## Screening crystals of space group R3c for a given value of formation energy

This section searches 8 crystals of space group R3c for one whose formation energy is -3.24 eV/atom, within 0.08 eV/atom. Each candidate is calculated in turn with r2SCAN+D3(BJ) in the unnamed code. The table below collects the volume per atom of the candidates, as found in earlier calculations.

```
candidate,volume per atom (Å³)
InBiO3,14.278
CaTiO3,11.195
GaInS3,19.898
CdTiO3,11.165
MgTiO3,10.078
ScAlO3,9.652
AlBiO3,10.970
SrTiO3,11.826
```

The search is guided by earlier results for crystals of space group R3c, in which those with a larger volume per atom mostly also have a higher formation energy. The first result is that of AlBiO3: -2.32 eV/atom. The result is too high. Turning to a smaller volume per atom, the next candidate is ScAlO3 (9.652 Å³), which gives -3.59 eV/atom. The last two results, joined by a straight line, point to a volume per atom of about 10.015 Å³. Running MgTiO3 (10.078 Å³), the nearest remaining, gives -3.26 eV/atom. The crystal therefore meets the condition, and no further candidates need to be checked.